Among 12 crystals of space group Amm2, a crystal with an estimated Vickers hardness of 6.7 GPa, within 0.1 GPa, is sought. Calculations with MACE-MPA-0 in MACE 0.3.16 are carried out for one candidate after another. Values of the formation energy from earlier calculations are given below for all candidates.

\begin{tabular}{lr}
\hline
candidate & formation energy (eV/atom) \\
\hline
AlGa3Sb3As & -0.2054 \\
Ga2In2Sb3As & -0.1529 \\
AlGa3Sb2As2 & -0.2501 \\
Ge7C & 0.2799 \\
AlGaIn2Sb4 & -0.1364 \\
Al4P3N & -0.6700 \\
Al2Ga2Sb3P & -0.2114 \\
Si3Ge3SnC & 0.2086 \\
GaIn3Sb4 & -0.1222 \\
Al4SbAs3 & -0.3820 \\
GaIn3P4 & -0.2604 \\
GaIn3SbP3 & -0.2174 \\
\hline
\end{tabular}

A trend known from earlier results for crystals of space group Amm2 was used: a higher formation energy mostly goes with a lower estimated Vickers hardness.

1. The calculation for the first candidate, AlGa3Sb2As2, yields 4.2 GPa.
2. Since the value is too low, a candidate with a lower formation energy is chosen. Al4P3N (-0.6700 eV/atom) gives 6.7 GPa.

The target 6.7 GPa is thereby met, so this crystal was taken as the one looked for.